Target band gap in crystals of space group I-4

The aim is to find which of 10 crystals of space group I-4 has a band gap of 2.3 eV, within 0.2 eV. The band gap is calculated for one candidate at a time with HSE06 in VASP. Geometries come from a prior relaxation with r2SCAN. The following table gives the known mean atomic mass of each candidate.

```
candidate   mean atomic mass (u)
In2CuAgTe4                   114
Ga2CdSe4                      81
Zr2HfTiO8                     45
BeCu2SnSe4                    71
ScAlCuAgS4                    46
Zn2GeSnAs4                    78
ZrHf2TiO8                     52
Cu2ZnSnSe4                    78
AlAsS4                        38
Zn2SiGeP4                     44
```

The candidates are crystals of space group I-4. For such crystals of space group I-4, earlier results link a higher mean atomic mass with a smaller band gap in most cases. The choice relies on this link.

For the first candidate, ScAlCuAgS4, the band gap comes out as 2.8 eV. The value exceeds the target, so the search moves to a higher mean atomic mass. ZrHf2TiO8, at 52 u, gives 5.1 eV. The value for ZrHf2TiO8 went the wrong way, which shows that mean atomic mass does not fully determine the result. The search continues. Since the value is above the target, a crystal with a higher mean atomic mass is chosen next. This is Ga2CdSe4 (81 u), which gives 2.4 eV. This crystal is the one that was looked for, and the search ends here.